We seek, among 11 crystals that contain selenium, a crystal with a mean nearest-neighbour distance of 2.6461 Å to within 0.0200 Å. Each candidate is calculated in turn with r2SCAN, using VASP 6.6.1.

The table below lists the mean atomic mass, already known, for each of the candidates.

\begin{tabular}{lr}
\hline
candidate & mean atomic mass (u) \\
\hline
Hg2SeS (P3m1) & 128 \\
Zn3CdTe3Se (R3m) & 96 \\
Na3CaYSe4 (P-43m) & 57 \\
AgSbSe2 (P4/mmm) & 97 \\
BaMgSe2O7 (Ama2) & 39 \\
Pb8Te6SeS (P-1) & 158 \\
Sr3Ga2Se6 (I4/mmm) & 80 \\
GaIn2Te2Se (P3m1) & 106 \\
SnPbSe2 (P4/nmm) & 121 \\
Hf3Nb2Se10 (I4/mmm) & 101 \\
Zn6TeSeS4 (P3m1) & 61 \\
\hline
\end{tabular}

Previous calculations on crystals that contain selenium indicate that the mean nearest-neighbour distance is mostly larger where the mean atomic mass is higher. This relation, limited to crystals that contain selenium, is used to choose the next candidate.

1. Taking GaIn2Te2Se as the first candidate, we obtain a mean nearest-neighbour distance of 2.9680 Å.
2. To bring the result down, a crystal with a lower mean atomic mass is chosen, namely Sr3Ga2Se6 at 80 u, and it yields 2.6468 Å.

With this value inside the tolerance, the crystal in question has been found.